Pressure required for a target lattice parameter c in Si2Ge5Sn (R3m)

The pressure that brings the lattice parameter c of Si2Ge5Sn (R3m) to 39.36 Å ± 0.04 Å is sought, using PBE in VASP 6.6.1. Calculations can be set up at 0, 1.5, 3 and 4.5 GPa and at no other settings.

Run 1 is at 0 GPa: 40.18 Å. The current value is too high, and pressure usually shortens the lattice parameters. The search therefore moves to 3 GPa. The result there is 39.61 Å. A linear estimate from the last two runs puts the target at about 4.3 GPa. The run at 4.5 GPa, the closest setting, gives 39.37 Å. With this result inside the tolerance, the search ends. It took three runs.

The table gives every run from the preceding steps, ordered as they were performed.

| pressure (GPa) | c (Å) |
|---|---|
| 0 | 40.18 |
| 3 | 39.61 |
| 4.5 | 39.37 |